The band gap of Si5SnC6 (P3m1) as a function of strain along [0001] under uniaxial stress

We want to find the strain along [0001] under uniaxial stress at which the band gap of Si5SnC6 (P3m1) comes to 1.474 eV, to within 0.009 eV, and use HSE06@PBE calculations in GPAW for this purpose. These calculations start from structures relaxed with PBEsol, not with the method used for the properties themselves. It is worth keeping in mind that the runs are limited to a fixed set of settings, namely 0, +1.5, +3 and +4.5 %.

At 0 %, the starting point, the result is 1.574 eV. Since the first run, made at the end of the range, gave a value that was too high, every setting that could lower it lies on the same side. We take +3 % next and find 1.472 eV. This agrees with the target within the tolerance, which concludes the search.